A chosen estimated Vickers hardness sought among crystals that contain arsenic

A crystal with an estimated Vickers hardness of 3.8 GPa, within 0.1 GPa, was sought among 15 crystals that contain arsenic. The estimated Vickers hardness was calculated for one candidate after another with MACE-MPA-0 in MACE.

The volume per atom of each candidate is known from earlier calculations and is listed below.

| candidate | structure | volume per atom (Å³) |
|---|---|---|
| Al3Ga4As7 | Cm | 23.53 |
| In6As5P | Cm | 29.15 |
| AlIn5As2P4 | P3m1 | 26.53 |
| AlGa3Sb3As | P3m1 | 28.37 |
| AlIn3SbAs2P | Pm | 28.51 |
| GaIn2As2P | P3m1 | 26.72 |
| AlGa2As3 | Cc | 23.65 |
| Al4SbAs3 | P-43m | 24.73 |
| Ga4SbAsP2 | Cm | 23.64 |
| In6Sb5As | Cm | 35.02 |
| B4SbAsP2 | Cm | 13.86 |
| Al4In3As3P4 | R3m | 24.15 |
| Ga2SbAs | P-4m2 | 26.72 |
| Ga3InAs4 | P-43m | 25.28 |
| In6As5N | P31m | 26.71 |

Earlier results for crystals that contain arsenic show that those with a larger volume per atom mostly have a lower estimated Vickers hardness, and this was used to guide the choice of candidates.

A value of 4.6 GPa was obtained for Al4SbAs3, the first candidate. To bring the result down, GaIn2As2P was taken next, as its volume per atom of 26.72 Å³ is larger. It gave 3.8 GPa. The target of 3.8 GPa is met within the tolerance, so this crystal is the one that was sought.